At which strain along [010] under uniaxial stress does the volume per atom of Co3NiRuSi10 (Cm) reach 12.964 Å³, within 0.008 Å³? Calculations with r2SCAN in the unnamed code answer this. Runs can be performed at -2, -1, 0, +1 and +2 % and at no other setting.

A first run at +1 % yields 13.078 Å³. The value so far is too high. Since stretching a crystal usually gives it more volume, the next setting is 0 %, which gives 13.036 Å³. A linear estimate from the last two runs puts the target near −1.7 %. The closest setting available is −2 %, which gives 12.962 Å³. The target 12.964 Å³ is met within the tolerance, which ends the search after three runs.